Lattice parameter a of Mg3Sb2 (C2/m) as a function of share of Sb replaced by As

The share of Sb replaced by As at which Mg3Sb2 (C2/m) attains a lattice parameter a of 7.2882 Å, within 0.0200 Å, is sought through calculations with LDA in GPAW 26.7.0. Values exist only at 0, 25, 50, 75 and 100 %, with no intermediate settings.

Initially, at 50 %, the value is 7.5126 Å. This is too high, and the direction is not yet known, so a second run is made at 100 %, giving 7.2789 Å.

As this lies within the tolerance, no further runs are needed. The search took two runs. The exact target of 7.2882 Å corresponds, by interpolation, to about 98.0 %.